# Mean nearest-neighbour distance of CoPd (WC type) as a function of thickness of a film with (11-20) faces

The question here is at which thickness of a film with (11-20) faces the mean nearest-neighbour distance of CoPd (WC type) reaches 2.4226 Å, within 0.0030 Å. We answer it with calculations using PET-OMat-S in UPET 0.3.1. Results can be looked up for the settings 4, 5.3, 6.6 and 8 Å, but not for any intermediate setting.

At 6.6 Å, the first run gives 2.4748 Å. That is too high, and one run alone does not show which way to go, so a second run is made at 4 Å. It gives 2.4222 Å. Since this is within the tolerance, the search is complete.